We want to find the share of Se replaced by S that brings the ionisation energy of ZrHfSe4 (single layer) to 5.7 eV, with a tolerance of 0.1 eV, using TPSS calculations in VASP. Before these calculations, the structures were relaxed with PBE, a different method. We are restricted to the settings 0, 37.5, 62.5, 75 and 100 %, and no other runs can be performed.

Our first run is made at 62.5 %, and it gives 6.1 eV. The value is above the target. Since one run alone does not show the direction, we try 37.5 % next and obtain 5.9 eV. The straight line through the two latest runs meets the target at about 12 %. Taking the nearest available setting, 0 %, we find 5.7 eV. This falls within the tolerance, and with it the search ends after three runs in all.